Calculations with PET-OMat-S+D3(BJ) in UPET are used to locate the biaxial strain in the (0001) plane at which VAl3O6 (R3) has a mean nearest-neighbour distance of 1.887 Å, within 0.002 Å. Calculations are available only at -2, -1, 0, +1 and +2 %.

The initial run is made at 0 % and gives 1.880 Å.

It is known that stretching a crystal usually moves its atoms apart. Given a result that is too low, the search continued with +1 %, which gave 1.891 Å. The search ends without a suitable setting. The target 1.887 Å lies between the results for the neighbouring settings 0 % and +1 %, but neither falls within the tolerance. The closest is +1 %, with 1.891 Å, and a straight line between the two results reaches the target at about +0.6 %.